## Search over biaxial strain in the (001) plane for a target density in TaWMo2 (P2/m)

Search log for TaWMo2 (P2/m): which biaxial strain in the (001) plane gives a density of 14.632 g/cm³, with a tolerance of 0.030 g/cm³? Each point is a PET-OMAD-S calculation in UPET 0.3.1. Only -2, -1, 0, +1 and +2 % are available as settings for the runs.

The search starts at 0 %, which gives 14.506 g/cm³. With the value too low and the fact that stretching a crystal usually lowers its density, −2 % is the next setting to run. It yields 14.756 g/cm³. From the last two runs, a linear estimate gives roughly −1.0 %. The closest setting that can be run is −1 %, and it yields 14.633 g/cm³. Close enough to 14.632 g/cm³. Done after three runs.